**Adjusting the biaxial strain in the (0001) plane to set the density of MgTe (wurtzite)**

For MgTe (wurtzite), we searched for the biaxial strain in the (0001) plane yielding a density of 3.840 g/cm³ within 0.010 g/cm³, with each run calculated at the PET-MAD-S 1.6 level in UPET 0.3.1. Runs can be carried out only at -2.4, -1.2, 0, +1.2 and +2.4 %, with no intermediate settings.

The search starts at 0 % with a result of 3.729 g/cm³.
It is known that stretching a crystal usually lowers its density. As the value reached so far is too low, the search moves to the side this points to, where -1.2 % gives 3.784 g/cm³.
A straight line through the last two runs reaches the target at about -2.4 %. The nearest available setting is -2.4 %, which gives 3.841 g/cm³.
With this result inside the tolerance, the search stops, having taken three runs in total.